# Screening crystals that contain iridium for density

Calculations with PBEsol in GPAW 26.7.0, done one candidate at a time, are used to find which of 9 crystals that contain iridium has a density of 8.372 g/cm³ within 0.400 g/cm³.

The table lists the candidates with their known mean atomic masses.

| candidate | structure | mean atomic mass (u) |
|---|---|---|
| MnAl4NiIr2 | Cmmm | 75.75 |
| ZrTaZnIr | P4mm | 132.44 |
| NiIr3 | Cu3Au type | 158.84 |
| CuIrF8 | Imm2 | 40.77 |
| AlCo2Ir | Immm | 84.27 |
| NiIrSiGe | Pm | 87.91 |
| Ba2IrO4 | I4/mmm | 75.84 |
| ZrIrMo2Si4 | Pm | 73.46 |
| AgIr3 | P4/mmm | 171.13 |

For crystals that contain iridium, earlier results show that the density is mostly higher where the mean atomic mass is higher. This rule guides which candidate comes next.

For NiIrSiGe, the first candidate, the calculation gives 10.580 g/cm³. Since the result exceeds the target, ZrIrMo2Si4 follows, its mean atomic mass being lower at 73.46 u. The result is 8.317 g/cm³. That value meets the target of 8.372 g/cm³, so this crystal is the one looked for.